**Search among tin-doped crystals that contain germanium for a specified gap between filled and empty levels**

Which of 9 tin-doped crystals that contain germanium has a gap between filled and empty levels of 0.395 eV, within 0.060 eV? To answer this, candidates are calculated one after another using PBEsol in GPAW 26.7.0.

Earlier calculations give the following values of distance to the site's neighbours for the candidates.

```
candidate,crystal structure,defect,mean distance to neighbours (Å)
Cs2GeF6,Fm-3m,"Sn-doped, cell of 36 atoms",1.98
MnTl2GeTe4,I-42m,"Sn-doped, cell of 32 atoms",2.78
Si5Ge3,Pmm2,"Sn-doped, cell of 32 atoms",2.55
CoGe,P2_13,"Sn-doped, cell of 32 atoms",2.70
SiGe,Imm2,"Sn-doped, cell of 32 atoms",2.54
Ge,P6_3/mmc,"Sn-doped, cell of 36 atoms",2.60
Ba2Ge,Pnma,"Sn-doped, cell of 24 atoms",3.61
Ge3N4,Fd-3m,"Sn-doped, cell of 28 atoms",2.11
ZnGeP2,I-42d,"Sn-doped, cell of 32 atoms",2.57
```

Earlier results for tin-doped crystals that contain germanium show that those with a larger distance to the site's neighbours mostly have a smaller gap between filled and empty levels, and this guides the choice of candidates. First to be calculated is Sn-doped MnTl2GeTe4, with a gap between filled and empty levels of 0.000 eV. The value falls short of the target, so the next candidate should have a smaller distance to the site's neighbours. Sn-doped Ge, at 2.60 Å, gives 0.000 eV. With the value below the target, a candidate with a smaller distance to the site's neighbours is needed, and Sn-doped SiGe (2.54 Å) gives 0.298 eV. This is too low, so a crystal with a smaller distance to the site's neighbours comes next: Sn-doped Ge3N4, whose distance to the site's neighbours is 2.11 Å. It gives 1.606 eV. No crystal meeting the requirement was identified. The results gathered so far, together with the selection rule, indicate a distance to the site's neighbours in the range 2.11 Å to 2.54 Å. There is no untried candidate in that range. Of the crystals examined, Sn-doped SiGe came nearest, at 0.298 eV.